The biaxial strain in the (001) plane at which the minimum direct gap of Ba2ZrPbO6 (P4/mmm) reaches 0.95 eV within 0.01 eV is sought. It is determined by PBEsol calculations with the unnamed code. Runs are restricted to -1.2, 0, +1.2 and +2.4 %, and no other settings can be used.

Starting at 0 %, the result is 0.90 eV. Since the result is too low and one run does not show the direction, +1.2 % is tried next. The result is 0.86 eV. Linear estimation from the last two runs gives about -1.5 %. The run is made at -1.2 %, the closest available, with the result 0.94 eV. The target of 0.95 eV is thus met within the tolerance, and the search is concluded after three runs.